**Matching a wanted ionisation energy within films with (010) faces**

The aim is to find, among 8 films with (010) faces, a crystal with an ionisation energy of 8.5 eV, accepted within 0.1 eV. Each candidate is calculated separately with PBEsol, using the unnamed code. Before the search begins, the band gap of each candidate is taken from earlier calculations and listed in the table that follows.

<table>
<tr><th>candidate</th><th>crystal structure</th><th>film</th><th>band gap (eV)</th></tr>
<tr><td>In5Sb2AsP2(010)</td><td>Cm</td><td>6.5 Å</td><td>0.33</td></tr>
<tr><td>Ge2BiSbTe5(010)</td><td>Cm</td><td>6.1 Å</td><td>0.67</td></tr>
<tr><td>CaF2(010)</td><td>Pnma</td><td>5.3 Å</td><td>6.94</td></tr>
<tr><td>Sc2Ge2Te4Se(010)</td><td>Cm</td><td>8.6 Å</td><td>0.79</td></tr>
<tr><td>AlGaInP3(010)</td><td>Imm2</td><td>4.0 Å</td><td>1.66</td></tr>
<tr><td>AlGaIn2As4(010)</td><td>Cm</td><td>8.3 Å</td><td>1.04</td></tr>
<tr><td>SrCaZn4P4(010)</td><td>C2/m</td><td>6.0 Å</td><td>0.76</td></tr>
<tr><td>AlGa3As2P2(010)</td><td>Cm</td><td>7.9 Å</td><td>1.04</td></tr>
</table>

The choice of candidates is guided by earlier results for films with (010) faces: there, a larger band gap mostly comes with a higher ionisation energy. The first crystal to be calculated is In5Sb2AsP2(010), and the result is 4.9 eV. Since the value is too low, a candidate with a larger band gap is chosen next. This is CaF2(010), whose band gap is 6.94 eV, and its result is 8.5 eV. At 8.5 eV, the value for CaF2(010) is within the tolerance. The search is complete after two runs.